# Search over share of Na replaced by K for a chosen transverse speed of sound of NaH (rock salt)

Question: at which share of Na replaced by K does the transverse speed of sound of NaH (rock salt) reach 3.055 km/s, within 0.050 km/s? Answered with PBEsol+D3 calculations in SIESTA. The available settings are 0, 25, 50, 75 and 100 %, and no runs can be made at other values.

At 100 % the calculation gives 2.656 km/s. First run at an extreme setting: the value is too low. All remaining settings lie on one side of it. Next is 50 %, with a result of 3.083 km/s. That lies close enough to the target of 3.055 km/s, and the search stops here after two runs.